Biaxial strain in the (0001) plane required for a target bulk modulus in GaN (wurtzite)

Calculations with PBEsol in Quantum ESPRESSO were used to find the biaxial strain in the (0001) plane at which the bulk modulus of GaN (wurtzite) came to 175.8 GPa, to within 2.0 GPa. Runs were available for 0, +1, +2 and +3 %, and only for these.

Starting at 0 %, the calculation returned 188.4 GPa. With the first run at the end of the range and its value too high, only one direction was left to search. The run at +2 % followed and returned 164.3 GPa.

The straight line through the last two points crossed the target at about +1.0 %. At +1 %, the nearest setting, the result was 176.2 GPa. The search ended here, since the result was within the tolerance.